Finding the pressure at which W3MoO12 (Pmm2) reaches a given density

Consider W3MoO12 (Pmm2). Calculations with CHGNet 0.3.0 in the chgnet package are used to find the pressure at which its density equals 6.41 g/cm³, to within 0.02 g/cm³. Runs are available only at 0, 4, 8 and 12 GPa, and no intermediate settings may be used.

We begin at 0 GPa and obtain 6.02 g/cm³. So far the value is too low. Since pressure raises the density, the next setting should lie on the side that corrects this, and we therefore try 4 GPa, which gives 6.17 g/cm³. A straight line through the last two runs reaches the target at about 10.4 GPa. The nearest available setting is 12 GPa, and it gives 6.41 g/cm³. This falls within the tolerance, and with it the search ends after three runs in all.